Search among crystals that contain phosphorus for a target band gap

The question was which of 14 crystals that contain phosphorus has a band gap of 1.247 eV, within 0.070 eV. We calculated the band gap for one candidate at a time with r2SCAN in GPAW. The table below gives the known mean atomic mass of each candidate.

\begin{tabular}{lrr}
\hline
candidate & structure & mean atomic mass (u) \\
\hline
AlGa2AsP2 & I-4m2 & 50.5 \\
BaPd2P2 & P4/mmm & 82.4 \\
B3P2N & Imm2 & 18.1 \\
Ca3P4 & Fdd2 & 34.9 \\
BaZn2AsP & P4mm & 74.8 \\
CaTaPd4P4 & C2/m & 77.1 \\
Ta2Nb2AsP3 & Cm & 89.4 \\
In4SbP3 & P-43m & 84.2 \\
Al4SbP2N & P-4m2 & 38.2 \\
Ba3AlPO7 & P6\_3mc & 48.5 \\
Sc4AsP3 & Pm-3m & 43.5 \\
Al2In4Sb3P3 & Cm & 81.0 \\
Sr2Tl2PN & Pmmm & 104.8 \\
Cd2Ge2AsP3 & C2 & 67.2 \\
\hline
\end{tabular}

Among crystals that contain phosphorus, a higher mean atomic mass had mostly gone with a smaller band gap in earlier results, and we chose candidates accordingly. For In4SbP3, the first candidate, the result was 0.354 eV. Since the result was too low, we chose Cd2Ge2AsP3, with a lower mean atomic mass (67.2 u). Its result was 0.924 eV. The last two results, on a straight line, pointed to a mean atomic mass of about 57.6 u. Among those left, AlGa2AsP2 (50.5 u) was nearest. Its result was 1.825 eV. The search ended without a match. Based on the results so far and the rule that guided the search, the wanted crystal should have had a mean atomic mass between 50.5 u and 67.2 u, but none of the untried candidates fell in that range. The closest result was that of Cd2Ge2AsP3, at 0.924 eV.